This workflow looks for the biaxial strain in the (111) plane that brings the volume per atom of YZn (CsCl type) to 22.47 Å³, allowing a deviation of 0.06 Å³, and answers the question with PET-MAD-S 1.6 calculations in UPET 0.3.1. Runs are possible only at the following settings: -2, -1, 0, +1 and +2 %.

A first calculation at 0 % yields 22.71 Å³. It is known that stretching a crystal usually gives it more volume. With the value so far too high, the workflow continues on the side this indicates and calculates −1 %, which yields 22.43 Å³. The value is close enough to the target, and the workflow ends the search at this point.